Task: find the share of Ga replaced by In at which the lattice parameter b of AlGa3P4 (Pmm2) reaches 8.18 Å, within 0.02 Å. Calculations use PET-OMat-S in UPET. The calculations cover 0, 33.3, 50, 83.3 and 100 %. No other settings are available.

We begin at 33.3 % and get 7.95 Å. Below target. We try 83.3 % to learn which way to move. It gives 8.17 Å. This is within the tolerance. The search ends after two runs.